We look among 9 crystals that contain aluminium for one with a band gap of 1.46 eV, within 0.10 eV. The candidates are calculated one after the other with HSE06@PBE, using GPAW. All structures had first been relaxed with PBEsol, and the calculations were then done on them.

For each candidate we already know the mean atomic mass, as listed below.

```
candidate   structure  mean atomic mass (u)
AlIn3O6            R3                  46.7
GaAlN2             C2                  31.2
Al3Ga2BSb6         Cm                  80.1
Al2B3As4P          Cm                  41.7
AlGa2InP4       I-42m                  50.6
BaAl2Te4         I422                 100.2
MgHfAl2O6      P4/mmm                  35.3
BaHfAl2O6      P2_1/m                  46.6
AlInAs2         P-4m2                  72.9
```

Among crystals that contain aluminium, a higher mean atomic mass has mostly gone together with a smaller band gap in earlier results, and this is used to choose among the candidates.

The first candidate is GaAlN2, whose band gap comes out as 3.43 eV.

Since the value exceeds the target, the next candidate should have a higher mean atomic mass. This is AlInAs2, at 72.9 u, which yields 1.40 eV.

This crystal meets the requirement, and the search is complete.